Goal: one of 13 crystals that contain silver with a density of 6.93 g/cm³, within 0.40 g/cm³. Candidates are calculated singly with PBEsol in VASP.

The table below lists the mean atomic mass of each candidate, which is already known.

```
candidate,mean atomic mass (u)
Cu5AgSn2 (Pm),82.9
AgSbS2 (Pmmm),73.4
Li3La2Ag (R-3m),67.8
Ag3Rh (Cmmm),106.6
CuAgAu2Sn2 (Immm),133.8
ScAgGe (P-62m),75.2
ZnAg (R-3m),86.6
Ag2PtIr (P4/mmm),150.8
In3Ag2 (P-3m1),112.0
Ag3Ir3Sb2 (P4mm),143.0
Cu2AgAu (P4/mmm),108.0
ErYAg6 (R-3m),112.9
Cu2AgSn (P3m1),88.4
```

I choose the next candidate using a trend seen earlier for crystals that contain silver: where the mean atomic mass is higher, the density is mostly higher as well. The search begins with Ag3Rh. Its density is 11.27 g/cm³. The result is above the target. Next is AgSbS2, with a lower mean atomic mass of 73.4 u, which gives 5.14 g/cm³. A linear estimate from the last two results gives a mean atomic mass of roughly 83.1 u. The closest remaining candidate is Cu5AgSn2 (82.9 u), which yields 9.40 g/cm³. Drawing a straight line through the last two points, I expect the target near a mean atomic mass of 77.4 u. I take ScAgGe, at 75.2 u the nearest one left, and get 6.99 g/cm³. That matches the target of 6.93 g/cm³ within the tolerance, and I stop after four runs.